At what biaxial strain in the (001) plane does SnTe (rock salt) reach a density of 6.716 g/cm³, to within 0.030 g/cm³? Calculations with WC in SIESTA 5.4.2 can settle this. The choice is limited to -2, -1, 0, +1 and +2 %, so any answer has to be one of those.

A first calculation at 0 % comes out at 6.439 g/cm³. At this point the result is too low. The physics helps here: stretching a crystal usually lowers its density. So −2 % is the sensible next step, and it returns 6.698 g/cm³. −2 % is the answer, with 6.698 g/cm³, reached in two runs.